Target minimum direct gap: 2.2 eV, within 0.1 eV. Candidates: 10 crystals of space group Pmm2. Calculated one by one, PBE, ABINIT.

Earlier calculations give the volume per atom of each candidate. They are listed below.

| candidate | volume per atom (Å³) |
|---|---|
| TiSnPb2O6 | 14.876 |
| Ga3InAs3P | 24.407 |
| Ca2Li2AsP | 20.842 |
| AlIn3N4 | 14.562 |
| Ba2Li2AsP | 26.354 |
| BaSrZrTiO6 | 13.928 |
| Ba2TiSnO6 | 14.013 |
| HfTiPb2O6 | 13.975 |
| Ca3SbAs | 36.512 |
| Sr2Li2AsP | 23.484 |

For crystals of space group Pmm2, a larger volume per atom mostly goes with a smaller minimum direct gap. That is from earlier results. We use it to pick the next candidate.

First calculation, Ba2Li2AsP: 0.7 eV. This is below the target, so a crystal with a smaller volume per atom is next: AlIn3N4, with 14.562 Å³. It gives 0.2 eV. Wrong direction with AlIn3N4, despite its volume per atom. Keep searching. Under target, so smaller volume per atom next. Candidate BaSrZrTiO6, volume per atom 13.928 Å³. Result: 2.5 eV. Over target, so larger volume per atom next. Candidate Ba2TiSnO6, volume per atom 14.013 Å³. Result: 2.2 eV. The crystal we looked for is found. The search ends.